The search covers 10 crystals of three elements, of which one with a maximum zone-centre phonon frequency without LO shift of 228.85 cm⁻¹, to within 20.00 cm⁻¹, is required. Each candidate is calculated individually with PET-MAD-S 1.6 in UPET 0.3.1. Known values of the mean atomic mass for all candidates are collected in the table below.

<table>
<tr><th>candidate</th><th>mean atomic mass (u)</th></tr>
<tr><td>Ga6InSb7 (R3m)</td><td>98.96</td></tr>
<tr><td>ReMoO6 (Cmmm)</td><td>47.27</td></tr>
<tr><td>Ag2AuSn (F-43m)</td><td>132.85</td></tr>
<tr><td>Y3SiF5 (P-62m)</td><td>43.31</td></tr>
<tr><td>ZrNb3Si4 (Pm)</td><td>60.29</td></tr>
<tr><td>Al3P2N (Imm2)</td><td>26.15</td></tr>
<tr><td>Lu6CdAu (Pm-3)</td><td>169.90</td></tr>
<tr><td>Sr2CaCl6 (I4/mmm)</td><td>47.56</td></tr>
<tr><td>Ti2NbN3 (Immm)</td><td>38.44</td></tr>
<tr><td>LiHg2Bi (Heusler)</td><td>154.28</td></tr>
</table>

Among crystals of three elements, a higher mean atomic mass has in earlier results mostly gone together with a lower maximum zone-centre phonon frequency without LO shift. The search draws on this tendency.

Lu6CdAu is calculated first and gives 166.96 cm⁻¹. The result lies below the target. A candidate with a lower mean atomic mass is therefore selected, namely LiHg2Bi, at 154.28 u, and its calculation yields 92.99 cm⁻¹. For LiHg2Bi, the value departs from the target rather than approaching it. This shows that the mean atomic mass is not all that matters, and further candidates are considered. Being too low, this value points to a crystal with a lower mean atomic mass. Ag2AuSn, with 132.85 u, is calculated next and gives 113.51 cm⁻¹. This result is too low, so a crystal with a lower mean atomic mass is taken next: ZrNb3Si4, with a mean atomic mass of 60.29 u. It gives 451.35 cm⁻¹. On a linear estimate, the target should be met at a mean atomic mass near 108.08 u. Ga6InSb7, with a mean atomic mass of 98.96 u, is the nearest of the remaining crystals and gives 221.81 cm⁻¹. With this value, the crystal meets the target of 228.85 cm⁻¹ and the search is complete after five runs.